Finding a crystal with the wanted band gap among crystals of space group P3m1 that contain germanium

The goal is a band gap of 0.4 eV, within 0.1 eV, among 8 crystals of space group P3m1 that contain germanium. We calculate candidates one by one with PW91 in SIESTA 5.4.2. We take the structures from an earlier relaxation with PBEsol. The table lists the mean atomic mass of each candidate, which is already known.

| candidate | mean atomic mass (u) |
|---|---|
| GeSiC2 | 31.18 |
| Ge5Sn3 | 89.91 |
| Si2GeC | 35.20 |
| CdGeN2 | 53.26 |
| Mg4SiGeO8 | 23.28 |
| SiGeSn4O8 | 50.25 |
| Cd4SiGeO8 | 48.45 |
| Si7Ge5 | 46.65 |

For crystals of space group P3m1 that contain germanium, earlier results link a higher mean atomic mass to a smaller band gap in most cases, and we pick candidates accordingly.

We begin with CdGeN2 and obtain a band gap of 0.0 eV. Since the value is too low, we try Si7Ge5, which has a lower mean atomic mass (46.65 u). It gives 0.4 eV. So this crystal is the one we look for, found after two runs.